# Screening crystals of space group Cmcm that contain oxygen for a target density

Which of 10 crystals of space group Cmcm that contain oxygen has a density of 5.866 g/cm³, within 0.100 g/cm³? We calculate the density one candidate at a time with PBEsol in the unnamed code. Known values of mean atomic mass for all candidates are given below.

| candidate | mean atomic mass (u) |
|---|---|
| CaSO4 | 23 |
| CrAg2O4 | 47 |
| SrYCoO4 | 43 |
| BaZnO2 | 59 |
| BaPdS2O | 65 |
| CaSeO4 | 31 |
| SnPbO3 | 75 |
| CaTeO4 | 39 |
| SrZnTeO | 74 |
| BaTe2O6 | 54 |

The choice is guided by earlier results for crystals of space group Cmcm that contain oxygen: those with a higher mean atomic mass mostly have a higher density. The calculation begins with CaSO4 and yields 2.981 g/cm³. This is too low, so a crystal with a higher mean atomic mass follows: BaTe2O6 (54 u), giving 6.153 g/cm³. The linear estimate is a mean atomic mass of about 51 u. CrAg2O4, whose mean atomic mass is 47 u, comes nearest and gives 5.853 g/cm³. The search stops here: this is the crystal sought.